**Finding the biaxial strain in the (11-20) plane that gives PdTeSe (P3m1) a chosen strain normal to the plane**

Calculations with PBE+D3(BJ) in GPAW are used to find at which biaxial strain in the (11-20) plane the strain normal to the plane of PdTeSe (P3m1) equals -1.045 %, within 0.200 %. Calculations are available only at -2, -1, +1 and +2 %.

Starting at -2 %, the result is 1.963 %.
So far the value is too high. It is known that a crystal that is stretched in a plane usually gets thinner across it, and this points to -1 % as the next setting. The calculation there gives 1.054 %.
The last two runs, joined by a straight line, point to about +1.3 %. The nearest setting on offer is +1 %. It gives -0.975 %.
Since the value is now within the tolerance, no further runs are needed. The search took three runs in all.